We searched for the share of Ga replaced by Al that brings the refractive index of GaBN2 (R3m) to 2.207 within 0.006, calculating each setting with PBEsol in VASP 6.6.1. The available runs are restricted to 0, 33.3, 66.7 and 100 %, and intermediate settings were not computed.

The search began at 0 %, where the value is 2.333. With the first run at an extreme setting giving too high a value, there was only one way to go, and 66.7 % was run next, giving 2.252. Since the value moved toward the target without reaching it, we went on to 100 %, which yields 2.210. The result falls within the tolerance, so no further runs are needed. In total the search took three runs.

All of these runs are collected in the following table in the order in which they were carried out.

```
share replaced (%)  long-wavelength refractive index
0                                              2.333
66.7                                           2.252
100                                            2.210
```